Among 12 films that contain tellurium, one with an ionisation energy of 3.867 eV is wanted. Results within 0.050 eV count as a match. The ionisation energy comes from rSCAN calculations in VASP, done for one candidate after another. Before these calculations, all structures were relaxed with PBEsol.

For each candidate, the band gap is already known from earlier work. The table shows these values.

```
candidate           crystal structure                    film  band gap (eV)
SnTe(001)                   rock salt                   6.3 Å          0.652
Ge5Te3S2(010)                      Cm                   8.0 Å          0.880
Sb4Te3Se3(010)                   C2/m                   8.3 Å          1.030
Ge4SnTe3Se2(010)                   Cm                   4.1 Å          0.777
Mg4TeS3(11-20)                   P3m1                  10.4 Å          2.855
CdHgTeS(11-20)                      –  8 Å, Te at the surface          1.750
Sn2PbTe2Se(11-20)                P3m1                   8.8 Å          0.792
Pb5Te2Se3(100)                   C2/m                  12.7 Å          1.144
Zn2TeS(11-20)                    P3m1                   8.1 Å          2.461
CsInTe3(010)                   P2_1/c                  19.9 Å          1.385
Ge2SnTe2Se(11-20)                P3m1                   8.4 Å          0.763
GeSnSb2Te3Se2(010)                 Cm                  11.8 Å          0.685
```

Earlier results for films that contain tellurium show a trend. Those with a larger band gap mostly have a higher ionisation energy. We use this to guide the choice.

1. I started with Sb4Te3Se3(010). The calculation gives 5.101 eV.
2. The value lies above the target. A crystal with a smaller band gap is therefore next. This is SnTe(001), at 0.652 eV. The result is 3.898 eV.

This crystal meets the target. No further candidates need to be checked.